A target minimum direct gap among crystals that contain magnesium

We searched 9 crystals that contain magnesium for a minimum direct gap of 2.0 eV within 0.1 eV, calculating one candidate at a time with HSE06 in VASP. All crystal structures had been relaxed with PBEsol before these calculations.

Candidates and their mean atomic mass, known beforehand:

| candidate | structure | mean atomic mass (u) |
|---|---|---|
| MgTiBi2S6 | R3 | 68.25 |
| MgTe | rock salt | 75.95 |
| Mg6ZnCdO8 | P4/mmm | 28.23 |
| MgZnSi2N4 | Pc | 25.24 |
| Mg2Ge2N3Cl3 | R3 | 34.22 |
| Mg4GaCuO6 | P2/m | 27.21 |
| Mg4TiSiO8 | P3m1 | 21.51 |
| LaMgScO4 | I4mm | 38.88 |
| BaCaMg4P4 | P2/m | 39.85 |

For crystals that contain magnesium, earlier results mostly pair a higher mean atomic mass with a smaller minimum direct gap, and this guides the search.

Starting with Mg2Ge2N3Cl3, the minimum direct gap comes out as 3.1 eV. Too high. Next is BaCaMg4P4, with the higher mean atomic mass of 39.85 u, giving 2.0 eV. That is within tolerance. This crystal is the one looked for, and the search ends.